# Search over share of Si replaced by Sn for a prescribed maximum zone-centre vibration frequency of SiGe (zinc blende)

The question is at which share of Si replaced by Sn the maximum zone-centre vibration frequency of SiGe (zinc blende) equals 224.1 cm⁻¹, to within 9.0 cm⁻¹. It is answered by PBEsol calculations carried out in the unnamed code. Runs are available only at the following settings: 0, 25, 50, 75 and 100 %.

The first run is made at 75 % and gives 342.9 cm⁻¹. The value is too high, and the direction of change is not yet known. A second run at 100 % gives 227.3 cm⁻¹. The tolerance is met. No further runs are made.